# Controlling the lattice parameter c of FeReAs (P-62m) through the pressure

We searched for the pressure that brought the lattice parameter c of FeReAs (P-62m) to 3.8906 Å, within 0.0030 Å, using PBE calculations performed with the unnamed plane-wave code. The grid of settings comprised 0, 2.5, 5, 7.5 and 10 GPa only.

The first run, at 0 GPa, gave 3.9185 Å. The result was too high. It is known that pressure usually shortens the lattice parameters. The search therefore moved to 5 GPa, and this run gave 3.8899 Å. This lay close enough to the target of 3.8906 Å, and the search stopped after two runs.